# Share of Ge replaced by Si as a control on the transverse speed of sound of Mg2Ge (antifluorite)

This section traces a search for the share of Ge replaced by Si at which the transverse speed of sound of Mg2Ge (antifluorite) equals 4.423 km/s, within 0.050 km/s, based on r2SCAN calculations performed in VASP 6.6.1. Calculations are available only at the following settings: 0, 25, 50, 75 and 100 %.

The search opens with a run at 100 %, which gives 5.071 km/s. A value that is too high at the very end of the range leaves only one direction open. The search accordingly moves to 50 %, where the result is 4.441 km/s. With the result now inside the tolerance, the search ends. It required two runs in all.